Among 11 crystals that contain magnesium, the search is for one with a longitudinal speed of sound of 4.0 km/s within 0.1 km/s, using MACE-MPA-0 calculations in MACE, one candidate at a time.

The following table gives the mean atomic mass of each candidate, which is already known.

| candidate | structure | mean atomic mass (u) |
|---|---|---|
| SrMgCuAs2 | P3m1 | 65.1 |
| MgZn2CdO4 | C2 | 41.4 |
| Mg5HgO6 | P4/mmm | 34.8 |
| PrMg3 | Fm-3m | 53.5 |
| MgCdS2O8 | Amm2 | 27.4 |
| Mg2ZnCdS2O2 | Pm | 40.3 |
| MgHgSi2S6 | R3 | 47.3 |
| Mg4Te2SeS | P3m1 | 57.9 |
| MgZnSiO4 | I2_12_12_1 | 26.0 |
| Mg2ZnBeTe4 | R3m | 79.2 |
| MgCdSi2P4 | I-4 | 39.6 |

Earlier results for crystals that contain magnesium show that those with a higher mean atomic mass mostly have a lower longitudinal speed of sound, and this guides the choice. For PrMg3, the first candidate, the longitudinal speed of sound comes out as 4.6 km/s. With the result too high, SrMgCuAs2 is chosen for its higher mean atomic mass of 65.1 u. It yields 4.2 km/s. The value lies above the target, so the search turns to a higher mean atomic mass and takes Mg2ZnBeTe4, at 79.2 u. This gives 4.0 km/s. Its value matches the target of 4.0 km/s within the tolerance, so the search ends here.